**Matching a set minimum optical phonon frequency within a group of crystals of space group Cm**

We search 8 crystals of space group Cm for a minimum optical phonon frequency of 48.05 cm⁻¹, within 3.00 cm⁻¹. Each candidate needs its own calculation. These use PET-OMAD-S in UPET 0.3.1.

We start from known values. The table shows the volume per atom of each candidate, taken from earlier calculations.

| candidate | volume per atom (Å³) |
|---|---|
| TiWN | 11.86 |
| Zr2SiGe3N8 | 10.98 |
| Ga3In3As2P4 | 23.62 |
| Al2B3AsN4 | 9.01 |
| TiTa2Nb2C5 | 10.78 |
| Zn5Te3Se2 | 25.63 |
| TaReWP3 | 14.45 |
| Sn5Pb5Te4S6 | 27.88 |

Among crystals of space group Cm, a larger volume per atom mostly goes with a lower minimum optical phonon frequency. This is known from earlier results. It guides the choice of candidates.

We start with Sn5Pb5Te4S6. The result is 18.75 cm⁻¹. The result is below the target. The next candidate should have a smaller volume per atom. We take Ga3In3As2P4, whose volume per atom is 23.62 Å³. It gives 51.37 cm⁻¹. The last two results give a linear estimate. The target should lie at a volume per atom of about 24.05 Å³. Among those left, Zn5Te3Se2 is closest at 25.63 Å³. It yields 47.95 cm⁻¹. The value agrees with 48.05 cm⁻¹ within the tolerance. So this crystal is the one we wanted.